# The density of crystals that contain carbon and the search for a target value

This part of the report searches 15 crystals that contain carbon for one with a density of 2.748 g/cm³, within 0.300 g/cm³, and the density of each candidate is calculated in turn with PET-OMat-S in UPET. Since the mean atomic mass is already available for every candidate, it is given in the following table.

| candidate | mean atomic mass (u) |
|---|---|
| BeAl2C2 (P-3m1) | 17 |
| HfNb4C3 (P6_3/mmc) | 73 |
| Ta4P3C (Pm-3m) | 104 |
| WMoSi2C4 (P3m1) | 48 |
| Ge6SnC (P3m1) | 71 |
| MoCS (Cmc2_1) | 47 |
| Hf3V2CN4 (R3m) | 71 |
| NbAlWC (P-3m1) | 79 |
| TaNbV2C4 (C2/m) | 53 |
| LiCNO (R3m) | 12 |
| MgBC (P-6m2) | 16 |
| SnC7 (P3m1) | 25 |
| Mg2Sc2GaInC4 (I-42m) | 37 |
| Nb2CN (C2/m) | 53 |
| Zr2WC (P6_3/mmc) | 95 |

Previous results for crystals that contain carbon reveal a tendency for a higher mean atomic mass to accompany a higher density, and the candidates were chosen with this in mind.

1. The search begins with HfNb4C3, for which the calculation gives 8.739 g/cm³.
2. Because the last result is too high, MgBC was taken next, as its mean atomic mass of 16 u is lower, and the calculation gives 2.957 g/cm³.

Since this result lies within the tolerance, this crystal is the one being looked for, and the search was complete after two runs.